I search for the biaxial strain in the (001) plane at which the density of RhSb3 (Im-3) comes to 7.387 g/cm³, accepting a deviation of 0.030 g/cm³. Each run is a MACE-MPA-0 calculation in MACE 0.3.16. Only the following settings can be computed: -2.4, -1.2, 0, +1.2 and +2.4 %.

At -2.4 % I obtain 7.839 g/cm³. The result is too high. I know that stretching a crystal usually lowers its density, so the next setting is 0 %. It gives 7.572 g/cm³. A straight line through the last two runs reaches the target at about +1.7 %. The nearest available setting is +1.2 %, which gives 7.436 g/cm³. The result improved but is not there yet, so I continue in the same direction to +2.4 %, finding 7.300 g/cm³. The results for +1.2 % and +2.4 % lie on either side of the target of 7.387 g/cm³, and there is no setting between them. Neither is within the tolerance. The closer one is +1.2 %, with 7.436 g/cm³. By linear interpolation the target corresponds to about +1.6 %.